The task was to find the biaxial strain in the (0001) plane at which the density of AlBN2 (P3m1) reached 3.26 g/cm³, within 0.01 g/cm³. This was answered with calculations using PBE in GPAW 26.7.0. Runs were limited to 0, +1.5, +3 and +4.5 %, and the answer was sought among these settings only.

The first run, at +4.5 %, gave 3.03 g/cm³. The next setting followed from physics: stretching a crystal usually lowers its density. As the value was too low, we ran +3 %, which gave 3.11 g/cm³. A linear estimate from the last two runs put the target at about +0.2 %, so we ran at 0 %, the closest setting available. It gave 3.26 g/cm³. This was close enough to the target, and we stopped the search at that point.

The table below lists all runs described above, in the order in which they were made.

| strain (%) | density (g/cm³) |
|---|---|
| 4.5 | 3.03 |
| 3 | 3.11 |
| 0 | 3.26 |